This search covers 9 crystals of space group I-42m. We seek a band gap of 1.9 eV within 0.2 eV. Each candidate is calculated in turn with r2SCAN in GPAW 26.7.0. Before these calculations, all structures had been relaxed with PBE. The known mean atomic masses of the candidates are as follows.

| candidate | mean atomic mass (u) |
|---|---|
| ZrHf2SnO8 | 57.91 |
| Cu3AsSe4 | 72.68 |
| Zr2GeSnO8 | 41.81 |
| Au3AsSe4 | 122.71 |
| HfAg4S4 | 82.02 |
| MnCu2SnS4 | 53.62 |
| BaLi2SnSe4 | 73.23 |
| BaSrHf2O6 | 67.79 |
| Zr3GeO8 | 39.52 |

The choice follows a trend from earlier results for crystals of space group I-42m: where the mean atomic mass is higher, the band gap is mostly smaller.

The first candidate is BaSrHf2O6. Its band gap comes out at 4.4 eV. This is too high, so a crystal with a higher mean atomic mass is next: HfAg4S4, with 82.02 u. It gives 1.4 eV. By a straight line through the last two points, the target lies near a mean atomic mass of 79.65 u. We take BaLi2SnSe4, with 73.23 u, and obtain 2.0 eV. It meets the target within the tolerance. The search ends after three runs.